The task is to find the biaxial strain in the (010) plane that brings the mean nearest-neighbour distance of LaLuAl2O6 (Pmma) to 1.9738 Å, within 0.0020 Å. Each run uses SevenNet-0 in SevenNet 0.13.0. Runs are possible at -3.6, -2.4, -1.2 and 0 % only.

The initial setting is -2.4 %, and the result is 1.9587 Å. The value so far is too low. Since stretching a crystal usually moves its atoms apart, the search moves to 0 %, which gives 1.9884 Å.

A linear estimate from the last two runs puts the target near -1.2 %. The run at -1.2 %, the closest setting available, gives 1.9734 Å. The value falls within the tolerance of the target, which ends the search.